This section finds, by PBEsol calculations in Quantum ESPRESSO 7.5, the pressure at which the minimum direct gap of Li2O (antifluorite) comes within 0.1 eV of 5.8 eV. Calculations are available only at 0, 2.5, 5 and 10 GPa.

At 0 GPa, the calculation yields 5.4 eV.
Run 1 was placed at a boundary setting and returned a value below the target. All remaining candidates lie on one side of it. The next run, at 2.5 GPa, returned 5.6 eV.
The straight line through the previous two results meets the target at roughly 5.0 GPa, so the next run is at 5 GPa, the closest setting available. It gives 5.8 eV.
The deviation from the target 5.8 eV is within the tolerance, so the search stops here.

The table below gives every run in chronological order.

```
pressure (GPa)  minimum direct gap (eV)
0                                   5.4
2.5                                 5.6
5                                   5.8
```